Finding the share of Ga replaced by Al for a set longitudinal speed of sound in GaSb (zinc blende)

At which share of Ga replaced by Al does the longitudinal speed of sound of GaSb (zinc blende) come to 4.527 km/s, within 0.030 km/s? Calculations with PBEsol in VASP answer this. Only the settings 0, 25, 50, 75 and 100 % are available for this search.

Starting at 0 %, the calculation gives 4.005 km/s. The first result, from a setting at the end of the range, lies below the target. The remaining settings all lie on one side, and the search picks 25 % from them. This run returns 4.233 km/s. A straight line through the two latest results meets the target near 57 %. The closest available setting is 50 %, which gives 4.369 km/s. A linear estimate from the last two runs puts the target near 79 %. The run at 75 %, the closest setting available, gives 4.517 km/s. This result is close enough to 4.527 km/s, and the search ends after four runs.

All runs appear below in the sequence in which they were carried out.

```json
[
  {"share replaced (%)": 0, "longitudinal speed of sound (km/s)": 4.005},
  {"share replaced (%)": 25, "longitudinal speed of sound (km/s)": 4.233},
  {"share replaced (%)": 50, "longitudinal speed of sound (km/s)": 4.369},
  {"share replaced (%)": 75, "longitudinal speed of sound (km/s)": 4.517}
]
```